Among 10 crystals of space group P3m1, one with a minimum direct gap of 0.698 eV, within 0.060 eV, was sought. Each candidate was calculated in turn with r2SCAN in VASP 6.6.1.

Earlier calculations had already given the mean nearest-neighbour distance for every candidate, as shown in the following table.

<table>
<tr><th>candidate</th><th>mean nearest-neighbour distance (Å)</th></tr>
<tr><td>Ge2SnTe2Se</td><td>2.821</td></tr>
<tr><td>SiC2</td><td>1.720</td></tr>
<tr><td>B2SbP</td><td>2.041</td></tr>
<tr><td>BaAlSiH</td><td>2.141</td></tr>
<tr><td>CaZn5O6</td><td>1.989</td></tr>
<tr><td>Al2In4As5P</td><td>2.524</td></tr>
<tr><td>Al2Ga6AsP7</td><td>2.369</td></tr>
<tr><td>Al3In5N8</td><td>2.000</td></tr>
<tr><td>Cd2HgS3</td><td>2.553</td></tr>
<tr><td>YAlBN3</td><td>1.787</td></tr>
</table>

Candidates were chosen using a trend seen in earlier results for crystals of space group P3m1, where a larger mean nearest-neighbour distance mostly came with a smaller minimum direct gap.

Al2Ga6AsP7 was taken as the first candidate. Its minimum direct gap was 1.714 eV.

Being too high, this pointed to a crystal with a larger mean nearest-neighbour distance. The choice was Ge2SnTe2Se, with 2.821 Å, and it gave 0.708 eV.

With 0.708 eV, Ge2SnTe2Se came within the tolerance, and the search stopped after two runs.